We determine, through calculations with PBE in VASP 6.6.1, the pressure at which the lattice parameter b of MgGeO3 (C2/c) equals 9.049 Å within 0.009 Å. Because the runs could be performed only at 0, 1.5, 3, 4.5 and 6 GPa, the search for the wanted value is restricted to these settings.

The first run, at 6 GPa, gives 8.875 Å. The value so far was too low. Because pressure usually shortens the lattice parameters, the next run used 3 GPa, which gave 8.957 Å. The straight line through the two latest points crosses the target at about -0.4 GPa, and the nearest available setting, 0 GPa, yields 9.054 Å. The result falls within the tolerance, which ends the search after three runs.

For reference, the runs discussed so far are gathered below in the sequence in which they were performed.

```
pressure (GPa)  b (Å)
6               8.875
3               8.957
0               9.054
```